Search among crystals that contain strontium for a target volume per atom

The question was which of 10 crystals that contain strontium had a volume per atom of 13.29 Å³, within 0.70 Å³. It was answered by SevenNet-l3i5 calculations in SevenNet 0.13.0, one candidate after another.

The table below gives the known mean atomic mass of each candidate.

```json
[
  {"candidate": "Sr2ZrPbO6 (Pmm2)", "mean atomic mass (u)": 57},
  {"candidate": "Sr2CoH6 (Fm-3m)", "mean atomic mass (u)": 27},
  {"candidate": "Sr4Cu4Se2SOF4 (I4mm)", "mean atomic mass (u)": 55},
  {"candidate": "SrTaO3 (cubic perovskite)", "mean atomic mass (u)": 63},
  {"candidate": "Ba3SrNi4O8 (Imm2)", "mean atomic mass (u)": 54},
  {"candidate": "Ba5SrGaBiO2 (Pmm2)", "mean atomic mass (u)": 108},
  {"candidate": "SrCa2As2 (P-3m1)", "mean atomic mass (u)": 64},
  {"candidate": "SrCaSn2Se6 (P4/mmm)", "mean atomic mass (u)": 84},
  {"candidate": "Sr2NiCuSb2 (P-6m2)", "mean atomic mass (u)": 90},
  {"candidate": "Sr2CaSn3O9 (P4/mmm)", "mean atomic mass (u)": 48}
]
```

Earlier results for crystals that contain strontium showed that those with a higher mean atomic mass mostly had a larger volume per atom. This guided the choice of candidates.

The first candidate was Ba5SrGaBiO2, with a volume per atom of 33.27 Å³. This was too high, so a crystal with a lower mean atomic mass came next: Ba3SrNi4O8, with a mean atomic mass of 54 u. It gave 15.55 Å³. The straight line through the two latest results met the target at a mean atomic mass of about 47 u, and Sr2CaSn3O9, at 48 u, was the nearest candidate left. It gave 13.75 Å³. The search ended here, since this crystal was the one being looked for.